From a pool of 10 crystals of three elements, one candidate at a time is calculated with r2SCAN in GPAW, with the goal of finding a band gap of 2.164 eV to within 0.100 eV. The calculations employ structures relaxed in advance with PBE.

The candidates and their known values of the mean atomic mass are given in the following table.

| candidate | mean atomic mass (u) |
|---|---|
| Zr4ZnAg (Cmmm) | 89.7 |
| LiAl2Ir (Heusler) | 63.3 |
| Zr4Hf3N7 (C2/m) | 71.3 |
| ZrNiF6 (Fm-3m) | 33.0 |
| Pd4Te3S5 (R3) | 80.7 |
| Ga3AsP2 (P3m1) | 57.7 |
| Al2GaAs3 (I-4m2) | 58.1 |
| SiGeO4 (Cmmm) | 27.5 |
| K2ClF (P4/mmm) | 33.2 |
| Al2GaP3 (Cmc2_1) | 36.1 |

Among crystals of three elements, previous calculations show that a higher mean atomic mass generally accompanies a smaller band gap. The selection is informed by this correlation.

1. For the first candidate, Zr4ZnAg, the calculated band gap is 0.000 eV.
2. Since the result lies below the target, the next candidate should have a lower mean atomic mass. The choice is LiAl2Ir (63.3 u), giving 0.000 eV.
3. The result is below the target, so Al2GaP3, with a lower mean atomic mass of 36.1 u, is calculated next and gives 2.108 eV.

The target is reproduced within the tolerance, and this crystal is accordingly selected.